At what biaxial strain in its plane does the mean nearest-neighbour distance of GeBi2Te2S2 (single layer) reach 2.852 Å, to within 0.001 Å? This question is addressed here by calculations with PBEsol in VASP. The set of settings at which calculations were possible is limited to 0, +0.5, +1 and +1.5 %.

The search begins at +1 %, where the value obtained is 2.856 Å. At this stage the result is too high. It is known that stretching a crystal usually moves its atoms apart, and the search therefore moves to +0.5 %. This setting gives 2.852 Å. The result is therefore within the tolerance, and the search concludes.